# Which of the sheets that contain zinc has the wanted ionisation energy

Which of 9 sheets that contain zinc has an ionisation energy of 6.37 eV, within 0.07 eV? The ionisation energy is calculated for one candidate at a time, with PBEsol in VASP.

Earlier calculations give the mean nearest-neighbour distance for every candidate. These values are listed here.

```
candidate     mean nearest-neighbour distance (Å)
MgZnBr4                                      2.62
Zn3SiPb2Cl18                                 2.39
ZnBi2S4                                      2.64
ZnSnI4Br2                                    2.72
ZnTe                                         2.69
Zn3NiBr8                                     2.55
Zn3Si2PbCl18                                 2.31
ZnPbCl6                                      2.46
ZnSnI6                                       2.82
```

Earlier results for sheets that contain zinc show a trend. Those with a larger mean nearest-neighbour distance mostly have a lower ionisation energy. This guides the choice of the next candidate.

The search starts with MgZnBr4, which gives 7.12 eV. Too high. So the next pick has a larger mean nearest-neighbour distance. ZnSnI4Br2, with 2.72 Å, gives 6.33 eV. This crystal fits. The search is complete after two runs.